## Search over pressure for a target mean nearest-neighbour distance in Al2Ga6Te3Se3S2 (Pm)

For Al2Ga6Te3Se3S2 (Pm), the pressure was sought at which the mean nearest-neighbour distance equalled 2.4245 Å to within 0.0030 Å. All runs used r2SCAN+D3(BJ) in VASP 6.6.1. Runs were restricted to 0, 1.5, 3, 4.5 and 6 GPa.

A first calculation at 0 GPa returned 2.4526 Å. It was known that pressure usually brings the atoms closer together. As the current value was too high, the search moved to 3 GPa, which gave 2.4242 Å. That value lay within the tolerance, and the search was closed.